**Search over biaxial strain in the (110) plane for a wanted strain normal to the plane of PtRh (P4/mmm)**

Which biaxial strain in the (110) plane gives PtRh (P4/mmm) a strain normal to the plane of -0.9 % within 0.2 %? Runs with PBEsol in VASP answer this. Of all settings, only -1.6, -0.8, +0.8 and +1.6 % can be used for runs.

The first run, at -1.6 %, gives 1.8 %. The result is too high, and a crystal that is stretched in a plane usually gets thinner across it. The search therefore continues with -0.8 %, giving 0.9 %. A straight line through the last two results points to about +0.80 %. The nearest setting, +0.8 %, gives -0.9 %. The search is complete after three runs, as this result lies within tolerance.